Among 16 films with (100) faces that contain palladium, one with a maximum atomic spin moment of 2.151 μB, within 0.090 μB, is to be found. Candidates are calculated one at a time with PBEsol in Quantum ESPRESSO 7.5. The candidates and their density of states near the Fermi level, taken from earlier calculations:

| candidate | crystal structure | film | DOS within 0.2 eV of the Fermi level (states/eV per atom) |
|---|---|---|---|
| Co3Pd(100) | Imm2 | 3.9 Å | 1.169 |
| SrFePdGe2(100) | I-4m2 | 4.2 Å | 0.841 |
| Co6Pd(100) | C2/m | 11.8 Å | 1.163 |
| FeNi4Pd2(100) | C2/m | 4.2 Å | 1.599 |
| Ni3PdPt(100) | – | 7 Å, Pt at the surface | 1.741 |
| Ni3PdPt2(100) | – | 8 Å, Pt at the surface | 1.495 |
| Mn2Ni3Pd(100) | – | 8 Å, Mn at the surface | 0.876 |
| Ni5Pd(100) | – | 8 Å, Ni at the surface | 1.742 |
| Ni3Pd2(100) | C2/m | 3.7 Å | 1.797 |
| Ni4Pd(100) | C2/m | 3.6 Å | 2.047 |
| CoPd(100) | Pmmn | 7.9 Å | 1.070 |
| Ni5Pd2(100) | C2/m | 8.0 Å | 1.753 |
| Ni3AuPd(100) | – | 7 Å, Au at the surface | 1.663 |
| VPd3(100) | I4/mmm | 5.7 Å | 1.103 |
| InNi3Pd(100) | – | 7 Å, In at the surface | 1.391 |
| Co2Ni3Pd(100) | – | 8 Å, Co at the surface | 1.323 |

The choice was guided by earlier results for films with (100) faces that contain palladium: where the density of states near the Fermi level is higher, the maximum atomic spin moment is mostly smaller. A first calculation, for SrFePdGe2(100), gives 2.278 μB. Above target, so the next candidate has a higher density of states near the Fermi level: Mn2Ni3Pd(100) at 0.876 states/eV per atom, giving 3.618 μB. The result for Mn2Ni3Pd(100) moved away from the target, against the rule of thumb. So the density of states near the Fermi level is not all that counts. The search continues. To bring the result down, Ni3PdPt2(100) is calculated next, with a higher density of states near the Fermi level of 1.495 states/eV per atom. It gives 0.836 μB. From a straight line through the two latest results, a density of states near the Fermi level of about 1.202 states/eV per atom is expected to meet the target. Co3Pd(100), with 1.169 states/eV per atom, is nearest among the remaining ones. Result: 1.996 μB. A straight line through the last two points meets the target at a density of states near the Fermi level of about 1.125 states/eV per atom. VPd3(100) is taken as nearest, at 1.103 states/eV per atom, and gives 1.550 μB. The rule of thumb fails for VPd3(100): its result lies further from the target. The density of states near the Fermi level therefore does not decide alone. More candidates follow. Since the last value falls short of the target, a candidate with a lower density of states near the Fermi level is chosen. CoPd(100) (1.070 states/eV per atom) gives 2.102 μB. This crystal meets the target. The search was completed in six runs.